Suppose we want the uniaxial stress of RbCa4AsO3 (P-6m2) to be 0.6 GPa, give or take 0.1 GPa. What strain along [0001] under uniaxial stress is needed? Calculations with PET-OMat-S, using UPET 0.3.1, will tell us. Only the following settings are available for the runs: -1.6, -0.8, +0.8 and +1.6 %.

Starting at -1.6 %, we obtain -0.7 GPa. At the moment the value is too low. It helps to recall that more stretching needs more tensile stress. Following this, we choose +0.8 %, and the result is 0.3 GPa. A straight line through the last two runs reaches the target at about +1.52 %. The nearest setting available is +1.6 %, which gives 0.6 GPa. That is close enough to the target of 0.6 GPa, and we can stop.

The runs discussed above are collected in the table below, in the order in which they were carried out.

```
strain (%)  uniaxial stress (GPa)
-1.6                         -0.7
0.8                           0.3
1.6                           0.6
```